Which of 14 crystals that contain zinc has a band gap of 1.386 eV within 0.100 eV? To answer this, candidates were calculated one after another using WC as implemented in FLEUR. Prior to these calculations, the geometries were optimised with r2SCAN.

The following table gives the known mean atomic mass for every candidate.

| candidate | mean atomic mass (u) |
|---|---|
| MgZn2O3 (I-4m2) | 33.8 |
| SrZn2N2 (P-3m1) | 49.3 |
| ZnAl2O4 (spinel) | 26.2 |
| ZnCu2PbS4 (I-4) | 66.0 |
| MgZnO2 (P-4m2) | 30.4 |
| LiZnAuSn (F-43m) | 97.0 |
| Ti4ZnPbN2 (P-6m2) | 61.5 |
| ZnIn2SnSb4 (I-42m) | 112.6 |
| LaZn3Pb2 (P6/mmm) | 124.9 |
| TiZn2SnO6 (R3) | 39.3 |
| MgSc4ZnO8 (F-43m) | 28.4 |
| ZnInAsSe (R3m) | 83.5 |
| Sr2ZnN2 (I4/mmm) | 53.7 |
| Mg3ZnO4 (P-43m) | 25.3 |

Previous results for crystals that contain zinc show a general tendency for the band gap to be smaller when the mean atomic mass is higher, and candidates were chosen with this in mind. The calculation for ZnCu2PbS4, the first candidate, gives 0.000 eV. This is too low, so a crystal with a lower mean atomic mass was chosen next: MgZn2O3, with a mean atomic mass of 33.8 u. It gives 1.393 eV. This crystal meets the requirement, and no further candidates were examined.